For BaTe (rock salt), I searched for the thickness of a film with (110) faces that gives a band gap of 1.478 eV within 0.060 eV, using PBEsol in VASP. Only 4.9, 9.8, 14.8 and 19.7 Å can be run, and nothing in between.

A first run at 14.8 Å yields 1.252 eV. Too low. With a single point the direction is unknown, so a second run at 19.7 Å: 1.166 eV. Reversing direction to 9.8 Å gives 1.459 eV. That is within the tolerance of the target, so the search stops here after three runs.